**Pressure as a control on the density of states near the Fermi level of WPI (P-6m2)**

This section traces a search for the pressure at which the density of states near the Fermi level of WPI (P-6m2) equals 0.490 states/eV per atom, within 0.005 states/eV per atom, based on PBE calculations performed in CP2K. The geometries were taken from an earlier relaxation with PBE+D3(BJ). Calculations are available only at the following settings: 0, 2, 4 and 8 GPa.

A first calculation at 0 GPa gives a value of 0.524 states/eV per atom. With the extreme setting already giving too high a value, the search can only proceed in one direction. The next run therefore uses 4 GPa, and the value it gives is 0.464 states/eV per atom.

From a linear estimate based on the last two runs, the target should lie near 2.3 GPa. A run at the nearest available setting, 2 GPa, gives 0.489 states/eV per atom. With the result now inside the tolerance, the search ends. It required three runs in all.